Among 12 crystals that contain phosphorus, the one with a formation energy of -0.52 eV/atom, within 0.01 eV/atom, is sought. Candidates are calculated one after another with PW91, using GPAW. Known values of the mean atomic mass for all candidates are given in the table.

```
candidate       structure  mean atomic mass (u)
Ga5InAs3P3             Pm                    65
GaP           zinc blende                    50
Mg3AsP               Cmme                    36
BP               wurtzite                    21
NbP4               P4/mmm                    43
In4As3P              Amm2                    89
AlGa4InP6            P3m1                    51
Al2SbP             Pmn2_1                    52
GaInP2               P3m1                    62
Ga5InSbAs2P3           Pm                    69
Ga2InP3              P3m1                    58
Al2Ga4As5P             Cm                    62
```

Earlier results for crystals that contain phosphorus show that a higher mean atomic mass mostly goes with a higher formation energy. This tendency guided the choice of candidates.

Starting with In4As3P, the calculated value is -0.25 eV/atom.

To lower the result, a candidate with a lower mean atomic mass is selected: Mg3AsP (36 u), giving -0.52 eV/atom.

Its value lies within the tolerance, and it is thus the crystal sought.